Locating a crystal with a given maximum zone-centre phonon frequency without LO shift among crystals of space group Immm

We have 15 crystals of space group Immm and want one with a maximum zone-centre phonon frequency without LO shift of 663 cm⁻¹, give or take 20 cm⁻¹. The maximum zone-centre phonon frequency without LO shift is obtained from SevenNet-l3i5 calculations in SevenNet, for one candidate after another. For reference, the table below lists the mean nearest-neighbour distance of every candidate, taken from earlier calculations.

```
candidate  mean nearest-neighbour distance (Å)
RbO                                     2.1831
Mg2CuO3                                 2.1047
Fe4Ni3                                  2.5030
Zr2HfCN2                                2.2839
Hf2TiC3                                 2.2489
Co2PtSi6                                2.3351
Hf3CN2                                  2.2700
Hf3WO8                                  2.0865
Ti3TaO8                                 1.9884
Sr2CaF6                                 2.4401
Hf2GeO6                                 2.1366
Li2PdSe2                                2.4997
SiGe2SnO8                               1.8615
Hf3V2N5                                 2.1637
HfMo3O8                                 2.0463
```

For crystals of space group Immm, previous results suggest that the maximum zone-centre phonon frequency without LO shift is mostly lower where the mean nearest-neighbour distance is larger. The choice is guided by this. We start with RbO, whose maximum zone-centre phonon frequency without LO shift comes out as 740 cm⁻¹. Too high. The next candidate, Hf3CN2, has a larger mean nearest-neighbour distance (2.2700 Å) and gives 616 cm⁻¹. Fitting a straight line to the last two results gives a mean nearest-neighbour distance of about 2.2371 Å for the target. The best match left is Hf2TiC3, with 2.2489 Å, and it gives 658 cm⁻¹. The search is therefore over: this crystal meets the requirement.